**Which of the films with (100) faces has the wanted minimum direct gap**

Among 10 films with (100) faces, which one has a minimum direct gap of 0.67 eV (within 0.08 eV)? We compute candidates singly with r2SCAN in VASP 6.6.1. Earlier calculations give the mean nearest-neighbour distance of each candidate, as the following table lists.

| candidate | crystal structure | film | mean nearest-neighbour distance (Å) |
|---|---|---|---|
| Ga3Sb2P(100) | Imm2 | 4.2 Å | 2.406 |
| AlIn2As3(100) | I-4m2 | 10.5 Å | 2.540 |
| CdBiS2Br(100) | C2/m | 6.6 Å | 2.578 |
| ScIn2N3(100) | Cmc2_1 | 10.7 Å | 2.095 |
| BaMgSi(100) | P4/nmm | 4.6 Å | 2.842 |
| Cd5Se2S3(100) | I-4m2 | 8.4 Å | 2.528 |
| Al3As2P(100) | I-4m2 | 10.0 Å | 2.391 |
| TiGeO4(100) | I-4m2 | 7.4 Å | 1.832 |
| BSbO4(100) | I-4 | 12.0 Å | 1.521 |
| CsAuO(100) | Cmcm | 5.8 Å | 2.284 |

Among films with (100) faces, a larger mean nearest-neighbour distance mostly goes with a smaller minimum direct gap, according to earlier results. This guides our choice of candidates.

A first calculation for Al3As2P(100) yields 1.45 eV.

Since the value is too high, we choose BaMgSi(100), with a larger mean nearest-neighbour distance of 2.842 Å, and obtain 0.63 eV.

This meets the target 0.67 eV, so this crystal is the one we look for. The search ends after two runs.